**Searching among crystals that contain aluminium for a given longitudinal speed of sound**

We are given 15 crystals that contain aluminium and wish to find one whose longitudinal speed of sound lies within 0.1 km/s of 8.8 km/s. The longitudinal speed of sound is computed for a single candidate at a time, with MACE-MPA-0 in MACE. From earlier calculations, the mean nearest-neighbour distance of each candidate is already known, as listed below.

| candidate | structure | mean nearest-neighbour distance (Å) |
|---|---|---|
| YAl2InO6 | P-3m1 | 1.95 |
| Al5Ga3Au4 | P-42m | 2.63 |
| AlInP2 | P-6m2 | 2.52 |
| Al6As3PN2 | P31m | 2.13 |
| Al5InN6 | P31m | 1.92 |
| Ta2Al3Ni | R-3m | 2.59 |
| Zn4AlInO7 | P6_3/mmc | 1.98 |
| NbAlNiRu | P4mm | 2.59 |
| VAl3O6 | R3 | 1.89 |
| Sc2AlInO6 | P-6m2 | 2.02 |
| Al2In3P5 | R3m | 2.47 |
| Mn2ZnAl | P4/mmm | 2.61 |
| CaAl2 | cubic Laves | 2.98 |
| TaNb3Al4O16 | Immm | 1.96 |
| Al2CuRh3 | P4/mmm | 2.56 |

In earlier results for crystals that contain aluminium, those with a larger mean nearest-neighbour distance have mostly had a lower longitudinal speed of sound, so we choose candidates with this in mind.

1. The first candidate is AlInP2, whose longitudinal speed of sound comes out at 5.3 km/s.
2. To bring the value up, we move to VAl3O6, whose mean nearest-neighbour distance of 1.89 Å is smaller. Its result is 9.4 km/s.
3. Drawing a straight line through the two most recent results, we expect the target near a mean nearest-neighbour distance of 1.98 Å. The closest remaining candidate is Zn4AlInO7, at 1.98 Å, which yields 6.2 km/s.
4. From a linear estimate, a mean nearest-neighbour distance of about 1.91 Å should hit the target. Of the remaining crystals, Al5InN6 is closest at 1.92 Å, and its result is 8.7 km/s.

So this is the crystal we were seeking, and no further candidates need be examined.